I searched 10 crystals that contain silver for a bulk modulus of 192.25 GPa, allowing 5.00 GPa. The calculations were made with LDA in VASP, one candidate after another. The following table gives the formation energy of the candidates, taken from earlier calculations.

```
candidate           formation energy (eV/atom)
Hf2AgIrSn2 (R3m)                       -0.5450
InAg3 (Cu3Au type)                     -0.0563
AgInTe2 (I-42d)                        -0.2079
Li2AgSn (Heusler)                      -0.3564
CuAgS (Cmcm)                           -0.1364
CdAg (P4/mmm)                          -0.0759
YAgSe2 (P3m1)                          -1.1967
Li2AlAg (Heusler)                      -0.1922
AgMo3 (Pm-3n)                           0.3385
YAg2 (cubic Laves)                     -0.2235
```

For crystals that contain silver, earlier results indicate that the bulk modulus is mostly higher where the formation energy is higher. The choice of candidates followed this. I began with AgInTe2, whose bulk modulus came out as 49.78 GPa. This value is too low. A higher formation energy was called for, so I chose AgMo3, at 0.3385 eV/atom, which gave 261.07 GPa. This value is too high. A lower formation energy was called for, so I chose CdAg, at -0.0759 eV/atom, which gave 112.07 GPa. That is too low, so I took a crystal with a higher formation energy next: InAg3, with a formation energy of -0.0563 eV/atom. It gave 120.39 GPa. I regret that the search ended without finding a crystal that meets the requirement. By the rule that guided it and by the results obtained, the formation energy of the wanted crystal should fall between -0.0563 eV/atom and 0.3385 eV/atom. No untried candidate lies in that interval. Of all the crystals computed, AgMo3 came closest, with 261.07 GPa.